The aim is to locate the strain along [010] under uniaxial stress for which Cd3Br2Cl2F2 (Fmmm) has a band gap of 3.47 eV, accurate to 0.01 eV, and GPAW 26.7.0 calculations at the HSE06@PBE level serve this purpose. All crystals were first relaxed at the PBEsol level, and these structures were then used throughout. In practice this question can only be addressed at -1, 0, +1 and +2 %, since these are the only settings at which runs are possible.

A calculation at 0 % provides the starting value of 3.55 eV. Being too high, the value calls for a second run to find the direction, and at +1 % this yields 3.51 eV.

On a linear estimate the target lies at about +2.0 %, and at +2 %, the nearest setting available, one obtains 3.47 eV. The result is therefore close enough to the target, and the search concluded after three runs.